Sought here is the biaxial strain in the (11-20) plane that gives HgTe (P3_221) an in-plane stress of -0.412 GPa within 0.070 GPa. The values come from r2SCAN in the unnamed code. Sampling is restricted to -2, -1, +1 and +2 %, with nothing in between.

A first calculation at +2 % returns 0.590 GPa.

Next is -1 %, chosen because more stretching needs more tensile stress and the value so far is too high. It gives -0.390 GPa. That meets the target of -0.412 GPa: -1 %, with -0.390 GPa, after two runs.